Reaching a target static permittivity for TaIrGe (half-Heusler) by adjusting the biaxial strain in the (110) plane

Here is our question. At which biaxial strain in the (110) plane does the static permittivity of TaIrGe (half-Heusler) reach 23.48, within 0.07? We answer it with r2SCAN calculations in the unnamed code. Keep in mind that only a few settings are available. They are -2, -1, 0, +1 and +2 %.

Our starting point is 0 %. There the calculation gives 23.99.
We are too high. A single run cannot show the right direction. The second run, at -2 %, gives 23.49.
This result is within the tolerance. No more runs are needed.